Among 12 crystals of four elements, one with a formation energy of -0.3622 eV/atom, within 0.0900 eV/atom, was sought. The formation energy was calculated for one candidate at a time with VASP at the r2SCAN level.

Known values of the mean atomic mass for the candidates are listed as follows.

```
candidate,mean atomic mass (u)
Hg2SnPbS4 (Cmmm),106.92
MgSnSbP (I2_12_12_1),73.94
Al2Co4SiGe3 (Cm),53.57
In5Ag4AuSn2 (Cm),120.00
TaNbCo3Ru3 (P-4m2),94.23
Cs2AuPCl6 (P4/mmm),70.65
LaYAu2O4 (P-3m1),85.72
LiScTeS (Pmm2),52.89
La2YAlO6 (P4/mmm),48.97
Mg7Te5SeS (Cm),65.65
ZrHfW2Si4 (Pm),93.72
CsRbGe2Cl6 (Pm),57.63
```

For crystals of four elements, it was found earlier that the formation energy is mostly higher where the mean atomic mass is higher. This trend is used in selecting candidates.

The search was started with TaNbCo3Ru3. Its formation energy was found to be -0.0977 eV/atom. A result above the target was obtained, so LaYAu2O4 was selected, having a lower mean atomic mass of 85.72 u. The calculation gave -2.4254 eV/atom. Drawing a straight line through the previous two results pointed to a mean atomic mass of about 93.26 u. Among those left, ZrHfW2Si4 (93.72 u) was closest. Its result was -0.3771 eV/atom. This crystal meets the tolerance and is recorded as the result of the search, which required three runs.